Which of 8 crystals of space group P-62m has a maximum zone-centre phonon frequency without LO shift of 360.26 cm⁻¹, to within 9.00 cm⁻¹? Candidates are calculated one after another with MACE-MPA-0 in MACE 0.3.16.

Earlier calculations provide the volume per atom for every candidate, as given in the following table.

```
candidate   volume per atom (Å³)
Ga2Ni6B                   10.905
MnCuP                     12.565
Al2Pd                     15.412
NiRu2                     12.994
Ir6Si2Ge                  14.359
ZrTiGe                    17.989
SnBi5                     31.207
Ti3V3Si2Ge                14.629
```

In earlier results for crystals of space group P-62m, those with a larger volume per atom have, for the most part, a lower maximum zone-centre phonon frequency without LO shift. The selection of candidates takes this into account.

1. The first candidate is Ga2Ni6B, whose maximum zone-centre phonon frequency without LO shift comes out as 539.07 cm⁻¹.
2. With the value too high, ZrTiGe is chosen next for its larger volume per atom of 17.989 Å³. The calculation returns 274.65 cm⁻¹.
3. A straight line through the last two results puts the target at a volume per atom of about 15.695 Å³. Among the remaining candidates, Al2Pd comes nearest, with 15.412 Å³, and it gives 358.68 cm⁻¹.

The deviation from the target is within the tolerance, which identifies this crystal as the one sought.